Among 8 films with (100) faces that contain oxygen, one with an electron affinity of 2.797 eV, within 0.100 eV, was sought. Candidates were calculated one after another with PBEsol, using VASP. The geometries used here came from an earlier relaxation with PBE.

The band gap of each candidate, known from earlier calculations, was as follows.

```
candidate       crystal structure    film  band gap (eV)
ScInO3(100)                  C2/m  17.3 Å          2.302
CdSn2O3(100)                 C2/m  13.7 Å          1.245
BaSn2PbO6(100)              I-42m   8.8 Å          0.977
SnO2(100)                  rutile  12.1 Å          1.271
SrHfO3(100)                I4/mcm  11.6 Å          3.784
Al2O3(100)                   C2/m  11.6 Å          4.172
SiGeO4(100)                  Cmmm   6.1 Å          2.911
KLaTi2O6(100)               I-42m  11.1 Å          2.323
```

Among films with (100) faces that contain oxygen, a larger band gap had mostly gone with a smaller electron affinity in earlier results. The choice was guided by this. First, SiGeO4(100) was taken, giving an electron affinity of 5.313 eV. To bring the value down, Al2O3(100) was calculated next, its band gap being 4.172 eV and thus larger. The result was 2.817 eV. The search ended here, since this was the crystal that had been sought.